At which pressure does the lattice parameter a of MoP (WC type) come to 3.2433 Å? The tolerance is 0.0030 Å. Runs are done with PBE in VASP 6.6.1. The available settings are 0, 2.5, 5 and 10 GPa. No others can be run.

At 5 GPa, the first calculation gives 3.2127 Å.

Current value: too low. Since pressure usually shortens the lattice parameters, the search moves toward 0 GPa. The run at 0 GPa gives 3.2414 Å.

The target was 3.2433 Å. This result is within the tolerance. No further runs are needed.